## Finding a crystal with a set band gap among crystals of four elements

The question was which of 14 crystals of four elements has a band gap of 2.0 eV, within 0.1 eV. We calculated the band gap for one candidate at a time with HSE06 in VASP. The structures used here had been relaxed beforehand with r2SCAN.

The mean atomic mass was already known for every candidate and is listed below.

```
candidate	mean atomic mass (u)
HfTiSn2O8 (Imm2)	49.31
Al2GaInSb4 (P1)	90.69
Ba2GaOsO6 (Fm-3m)	63.06
Ga3In2SbAs4 (R3m)	86.03
La4C4SO3 (Cm)	56.98
In2GeTe2S2 (Imm2)	88.80
AlGaIn2As4 (P-42m)	78.25
In4Sb2AsP (P3m1)	101.09
Sc2Cd3SnO8 (Cm)	48.13
Zr2HfTiN2 (Amm2)	72.80
GaIn4Sb4P (Cm)	104.70
MgSc4ZnSe8 (F-43m)	64.38
Mg2Hg4Se3S3 (P3m1)	98.67
BaSc2B2O7 (R32)	30.07
```

For crystals of four elements, earlier results indicated that the band gap is mostly smaller where the mean atomic mass is higher. The choice was guided by this. We started with La4C4SO3, which gave 3.6 eV. Since the result was too high, we chose AlGaIn2As4, with a higher mean atomic mass (78.25 u). Its result was 1.1 eV. Joining the last two results by a straight line gave a mean atomic mass of about 70.59 u. We took Zr2HfTiN2, the nearest remaining candidate at 72.80 u, and got 0.0 eV. The result for Zr2HfTiN2 moved away from the target, against the rule of thumb, so the mean atomic mass was not all that counted. The search went on. Since the result was too low, we chose Ba2GaOsO6, with a lower mean atomic mass (63.06 u). Its result was 2.0 eV. It was within the tolerance, so this crystal was the one sought and the search stopped.